The question is which share of Bi replaced by Y brings the band gap of BiCl3 (ReO3 type) to 1.4 eV, within 0.2 eV. Each run uses r2SCAN in GPAW. Runs can be made at 0, 25, 50, 75 and 100 % and at no other settings.

The first run, at 50 %, gives 2.9 eV.

Too high so far. With a single run the direction is unknown, so 0 % is tried next: 1.4 eV.

This is within tolerance of the target, 1.4 eV, and the search ends after two runs.